Sought is the one among 10 crystals of space group R3 whose transverse speed of sound equals 3.07 km/s within 0.08 km/s. Each candidate is calculated in turn with MACE-MPA-0+D3(BJ) using MACE. Listed below is the mean nearest-neighbour distance for each candidate, as found in earlier calculations.

| candidate | mean nearest-neighbour distance (Å) |
|---|---|
| Li2TaAsO6 | 1.9137 |
| Li2TaSbO6 | 1.9859 |
| YSc2AlO6 | 1.9949 |
| ScBi3O6 | 2.2057 |
| Al3InO6 | 1.8974 |
| LaGaB2O6 | 1.5492 |
| TiZn2GeO6 | 1.9128 |
| LuAl3O6 | 1.9012 |
| CsLiNb2O6 | 2.0309 |
| Li2TaPO6 | 1.8136 |

In earlier results for crystals of space group R3, those with a larger mean nearest-neighbour distance were mostly the ones with a lower transverse speed of sound. This is used to pick the next candidate.

A first calculation, for Li2TaAsO6, yields a transverse speed of sound of 2.93 km/s. With the value below the target, Al3InO6 is tried next for its smaller mean nearest-neighbour distance of 1.8974 Å. The result is 4.75 km/s. Since the result is too high, the next candidate has a larger mean nearest-neighbour distance. TiZn2GeO6, with 1.9128 Å, gives 3.04 km/s. The target of 3.07 km/s is met within the tolerance by this crystal, and no further candidates are needed.